Which of 13 crystals of space group P-4m2 has a band gap of 0.406 eV, within 0.090 eV? Candidates are calculated one at a time with SCAN in GPAW. All crystal structures had previously been relaxed using r2SCAN.

For all candidates, the mean atomic mass is known in advance, as listed below.

| candidate | mean atomic mass (u) |
|---|---|
| Ga2In4Sb3As3 | 99.1 |
| Zn3CdO4 | 46.6 |
| ZnSnS2 | 62.1 |
| TaSiGe2 | 88.6 |
| Ge3Pb | 106.3 |
| Ge3Sn | 84.1 |
| Si2GeSn | 61.9 |
| AlSbAs2 | 74.6 |
| Zn3CdSe4 | 78.1 |
| MnBeSe2 | 55.5 |
| MgCd3O4 | 53.2 |
| GaAlN2 | 31.2 |
| Zn3CdS4 | 54.6 |

Earlier results are available for crystals of space group P-4m2. They show that the band gap mostly falls as the mean atomic mass rises, so a higher mean atomic mass points to a smaller band gap. This guides the selection.

For AlSbAs2, the first candidate, the band gap is 0.000 eV.

This result is too low, so the next candidate should have a lower mean atomic mass. It is ZnSnS2, with a mean atomic mass of 62.1 u, and gives 0.234 eV.

The last two results, joined by a straight line, point to a mean atomic mass of about 52.9 u. MgCd3O4 is nearest among those left (53.2 u) and gives 0.523 eV.

Drawing a straight line through the last two results gives a mean atomic mass near 56.8 u. MnBeSe2, with a mean atomic mass of 55.5 u, is the nearest candidate left and yields 1.099 eV.

The rule of thumb fails for MnBeSe2, whose result moved away from the target. The mean atomic mass does not account for everything. Since the value is too high, Si2GeSn is taken next for its higher mean atomic mass of 61.9 u. The result is 0.409 eV.

The crystal therefore meets the target. No further candidates were examined.